This section describes a search for the thickness of a film with (10-10) faces that brings the ionisation energy of InP (wurtzite) to 5.170 eV, with a tolerance of 0.006 eV. All runs use PBE in Quantum ESPRESSO. Only the settings 3.6, 7.3, 10.9 and 14.6 Å are available for runs.

A first calculation at 14.6 Å yields 5.157 eV. With the first run made at a limit of the range and its value too low, settings on only one side are left for consideration. 10.9 Å is selected next. The result is 5.173 eV. This is within the tolerance around the target of 5.170 eV, and the search is ended after two runs.